# Finding the biaxial strain in the (001) plane at which LiInO2 (I4_1/amd) reaches a wanted density

At which biaxial strain in the (001) plane does the density of LiInO2 (I4_1/amd) reach 5.818 g/cm³, within 0.007 g/cm³? We answer this with PBEsol calculations in VASP 6.6.1. Runs can be performed at 0, +1.2, +2.4 and +3.6 %, but not at any intermediate setting.

Our first run is at 0 % and gives 5.852 g/cm³. The value we have is too high, and stretching a crystal usually lowers its density. This places the next run at +1.2 %, which returns 5.816 g/cm³. The result falls within the tolerance, and no further runs are needed.